# MnAl2Ni (P4/mmm): thickness of a film with (110) faces required for a specified net spin moment per atom

For MnAl2Ni (P4/mmm), the thickness of a film with (110) faces is varied until the net spin moment per atom reaches 0.672 μB within 0.009 μB. All runs use PBE in the unnamed plane-wave code. Only the settings 4, 5.9, 7.9 and 9.9 Å are supported for runs.

At 5.9 Å, the first run yields 0.741 μB.

This is too high, and one run does not show which way to go. A second run at 7.9 Å gives 0.677 μB.

With this result inside the tolerance, the workflow finishes after two runs.